The question here is at which biaxial strain in the (0001) plane the mean nearest-neighbour distance of Te (P3_121) reaches 2.9253 Å, within 0.0010 Å. Calculations with PBE+D4 in CP2K 2026.2 answer it. Since the calculations can only be done at -2, -1, 0, +1 and +2 %, the question really comes down to which of these settings gets closest.

At 0 %, the starting point, the result is 2.9360 Å.

Too high so far. To see which way the value moves, a second run was made at -1 %, with the result 2.9411 Å.

A linear estimate from the last two runs suggests +2.1 %. I ran the nearest available setting, +2 %, and got 2.9248 Å.

This result is within the tolerance, which ends the search.